**Adjusting thickness of a film with (100) faces to reach a target band gap for MgZn4O5 (I-4)**

This section describes a search for the thickness of a film with (100) faces at which the calculated band gap of MgZn4O5 (I-4) equals 1.38 eV within 0.02 eV. All runs used PBE as implemented in SIESTA 5.4.2. All calculations used structures that had been relaxed beforehand with PBEsol. Runs are available at 3.6, 7.2, 10.8 and 14.4 Å and at no other settings.

Starting at 14.4 Å, we obtain 1.24 eV.

Since the first run was made at an extreme setting and the value obtained was too low, the remaining settings all lie on one side. Of these, 7.2 Å is the next, and it gives 1.38 eV. With the target of 1.38 eV now matched within the tolerance, the search ends after two runs.